The task is to find the share of Pb replaced by Sn that brings the mean nearest-neighbour distance of PbTe (rock salt) to 3.211 Å, within 0.004 Å. Each run is a calculation with SG4 in VASP 6.6.1. The allowed settings are 0, 25, 50, 75 and 100 %, and no others.

Start with a run at 50 %. This gives 3.168 Å.

The result is below the target. To learn which way the value moves, we run at 100 %. This gives 3.124 Å.

A straight line through the last two runs reaches the target at about 1 %. The nearest available setting is 0 %. It gives 3.211 Å.

This lies within the tolerance, so we are done.